Goal: an electron affinity of 4.030 eV, with a tolerance of 0.200 eV. Candidates: 12 sheets that contain lead. Method: LDA in SIESTA, one crystal per run. The band gap of every candidate is known from earlier calculations and listed below.

```
candidate             form  band gap (eV)
PbBrF         single layer            2.8
CdPb5O6       single layer            2.4
PbCl2         single layer            2.9
PbBi2Te4          2 layers            0.6
PbF4              3 layers            1.6
Zn3SiPb2Cl18  single layer            1.3
PbSeO3        single layer            3.5
Sc2Pb2S5      single layer            0.4
PbClF         single layer            3.3
PbI2              2 layers            2.4
ZnPbCl6       single layer            1.5
SnPb2O3       single layer            2.4
```

For sheets that contain lead, a larger band gap has mostly come with a smaller electron affinity in earlier results, and the choice uses this. PbSeO3 comes first, with an electron affinity of 2.488 eV. Below target, so PbBrF is chosen for its smaller band gap of 2.8 eV. It yields 4.316 eV. The last two points suggest, on a straight line, a band gap of about 2.9 eV. With 2.9 eV, PbCl2 is the closest remaining choice, giving 4.409 eV. The result for PbCl2 moved away from the target, against the rule of thumb. Band gap is not all that counts. To bring the value down, the next candidate has a larger band gap: PbClF (3.3 eV). It returns 3.981 eV. That matches 4.030 eV within the tolerance, so this is the crystal.